# Finding the biaxial strain in the (0001) plane that gives MgCdS2 (R3m) a chosen maximum zone-centre phonon frequency without LO shift

The question here is at which biaxial strain in the (0001) plane the maximum zone-centre phonon frequency without LO shift of MgCdS2 (R3m) reaches 317.2 cm⁻¹, to within 0.7 cm⁻¹. We answer it with PET-OMat-S calculations in UPET 0.3.1. The calculations can only be run at the following settings: -2, -1, 0, +1 and +2 %.

To start, we try 0 %, which gives 321.6 cm⁻¹. That is higher than we want. One run alone does not show which way the setting should change, so a second run follows at −2 %, giving 330.4 cm⁻¹. From a linear estimate based on the last two runs, about +1.0 % should reach the target. The closest setting available is +1 %, giving 318.7 cm⁻¹. We moved in the right direction but stopped short of the target. Going on to +2 % gives 317.0 cm⁻¹. This meets the target within the tolerance, and the search stops here. All together, four runs were made. An interpolation between the runs suggests that about +1.88 % would give exactly 317.2 cm⁻¹.